The strain along [100] under uniaxial stress is sought at which Si4GeSnN8 (Pm) has an effective hole mass of 2.55 mₑ, with a tolerance of 0.01 mₑ. Calculations with GFN1-xTB in tblite 0.8.0 decide the question. Runs can be performed at -2.4, -1.2, 0, +1.2 and +2.4 %, and at no other setting.

The search begins at -1.2 %, where the value obtained is 2.49 mₑ. The value falls short of the target, and the direction of the dependence is not yet known. A second run at +1.2 % gives 2.35 mₑ.

A straight line through the two most recent runs puts the target at roughly -2.2 %. The next run uses -2.4 %, the closest possible setting, and yields 2.55 mₑ. The tolerance is met, and no further runs are needed. The search took three runs.